Using UPET with PET-OMat-S, the defect formation energy is calculated for one candidate at a time, to find which of 12 point defects in crystals that contain indium has a value of 8.9 eV, within 0.3 eV. The table below lists the outward shift of the neighbours of each candidate, taken from earlier calculations.

| candidate | crystal structure | defect | mean outward shift of neighbours (Å) |
|---|---|---|---|
| GaInAs2 | P-4m2 | Ga vacancy, cell of 31 atoms | -0.25 |
| Sc6InN7 | R-3m | Sc vacancy (site 1 of 3), cell of 41 atoms | 0.16 |
| GaInN2 | R3m | N vacancy (next to 3 Ga and 1 In), cell of 27 atoms | 0.05 |
| AlInSbP | P3m1 | Sb-on-Al antisite, cell of 36 atoms | 0.23 |
| Ga5InN6 | Cm | N vacancy (site 2 of 6), cell of 35 atoms | 0.01 |
| Al3InN4 | Pm | N vacancy (site 3 of 4), cell of 31 atoms | 0.01 |
| Ga2In2SbAs3 | Pm | Ga-on-As antisite (site 3 of 3), cell of 32 atoms | -0.04 |
| In3Sb2As | Imm2 | Sb vacancy (site 2 of 2), −0.75% biaxial strain in the (100) plane, cell of 29 atoms | -0.20 |
| Sc2Al2InN5 | R-3m | In vacancy, cell of 39 atoms | 0.08 |
| AlInCu2O4 | Pnnm | In vacancy, cell of 31 atoms | 0.09 |
| Al3InO6 | R3 | Al vacancy (site 1 of 3), cell of 39 atoms | 0.19 |
| YAl6GaIn4N12 | P1 | N vacancy (site 2 of 12), cell of 23 atoms | 0.01 |

The choice of candidates was guided by a trend seen in earlier results for point defects in crystals that contain indium: those with a larger outward shift of the neighbours mostly have a higher defect formation energy. The first candidate is the Al vacancy in Al3InO6, and its defect formation energy comes out as 11.2 eV. The result lies above the target, so the In vacancy in Sc2Al2InN5 is tried next, as its outward shift of the neighbours is smaller (0.08 Å). It gives 3.3 eV. The last two results give a straight line. The target lies at an outward shift of the neighbours of about 0.16 Å. Of the candidates left, the Sc vacancy in Sc6InN7 is closest (0.16 Å). It gives 9.0 eV. This is within the tolerance of the target, so this crystal is the one that was looked for.